At which share of P replaced by Se does the lattice parameter b of GaIn3P4 (Amm2) reach 8.3127 Å, within 0.0030 Å? MACE-MPA-0 calculations in MACE 0.3.16 are used to find out. Runs are available only at 0, 6.25, 12.5 and 25 %.

Run 1 at 25 %: 8.3604 Å. With the first run at an end of the range and its result too high, the remaining candidates lie on one side. 12.5 % is run next and gives 8.3120 Å.

The search is complete after two runs, since this value is within the tolerance. The exact target of 8.3127 Å would lie near 12.68 %, judging by interpolation between runs.